Which of 9 crystals of four elements reaches an effective hole mass of 1.1 mₑ, within 0.1 mₑ? We compute candidates one by one using PBE in CP2K.

Earlier calculations give the minimum direct gap for each candidate, listed in the table below.

| candidate | minimum direct gap (eV) |
|---|---|
| Sc2Si3N4O3 (P-42_1m) | 2.9 |
| Mg2VAlO6 (Cc) | 3.0 |
| BaZrPb2O7 (Imma) | 0.6 |
| Zn6Hg2SeS7 (P3m1) | 0.7 |
| NaNbBi2O6 (P4mm) | 1.8 |
| Al2InSbAs2 (I-4m2) | 0.5 |
| Si2GeSnO8 (C2) | 3.3 |
| Cs4NbBiCl12 (P-3m1) | 0.7 |
| SiGe2SnO8 (Cmmm) | 1.1 |

Earlier results for crystals of four elements show that those with a larger minimum direct gap mostly have a larger effective hole mass. This guides the choice of candidates.

We begin the search at Sc2Si3N4O3, which yields 1.9 mₑ. Since the value is too high, we try NaNbBi2O6, which has a smaller minimum direct gap (1.8 eV). Result: 1.1 mₑ. The result meets the target of 1.1 mₑ, so this crystal is the answer.